Among 9 crystals that contain oxygen, one with a band gap of 1.32 eV (tolerance 0.20 eV) is sought. Each candidate is calculated in turn with G0W0@PBE in VASP. The geometries come from an earlier relaxation with r2SCAN.

The table gives the known mean atomic mass for every candidate.

\begin{tabular}{lr}
\hline
candidate & mean atomic mass (u) \\
\hline
SrTiPb2O6 (P4mm) & 65 \\
CO2 (P3\_221) & 15 \\
ZrGeO4 (P2\_1) & 38 \\
SnSiO4 (Pmmm) & 35 \\
AlInCu2O4 (P-3m1) & 42 \\
ZrTiPb2O6 (P4/mmm) & 65 \\
ScTaO4 (I-4m2) & 48 \\
HfSiO4 (F-43m) & 45 \\
YAlO3 (P6\_3/mmc) & 33 \\
\hline
\end{tabular}

Guide: for crystals that contain oxygen, earlier results show a smaller band gap mostly where the mean atomic mass is higher. The first run, for CO2, gives 9.08 eV. Above the target, so a higher mean atomic mass is needed: SrTiPb2O6, at 65 u, gives 1.29 eV. This is the crystal sought. The search took two runs.